Which of these 12 crystals of space group P6/mmm has a mean nearest-neighbour distance of 2.91 Å, within 0.02 Å? We find out by calculating one candidate after another with PET-OMat-S in UPET. The mean atomic mass is known for all candidates. Here it is:

| candidate | mean atomic mass (u) |
|---|---|
| CoSi2 | 38 |
| YCd3Si2 | 80 |
| Hf4Tl3 | 190 |
| BaZrNi10 | 68 |
| LuMn6Ge2Sn4 | 87 |
| LaH2F | 40 |
| LaRu3Sn2 | 113 |
| CaHfCu10 | 71 |
| EuCo3Ag2 | 91 |
| LaFe3Sn2 | 91 |
| ZrC2 | 38 |
| CeCo3Ag2 | 89 |

For crystals of space group P6/mmm, earlier results point one way: a higher mean atomic mass mostly comes with a larger mean nearest-neighbour distance. The choice of candidate follows this.

First candidate: LaFe3Sn2. Its mean nearest-neighbour distance comes out at 2.76 Å.

The result is below the target, so we move to a higher mean atomic mass. LaRu3Sn2 has 113 u and gives 2.80 Å.

A linear estimate puts the required mean atomic mass at about 174 u. Among the remaining crystals Hf4Tl3, at 190 u, is nearest. Its result is 2.91 Å.

This crystal meets the condition, and the search ends here.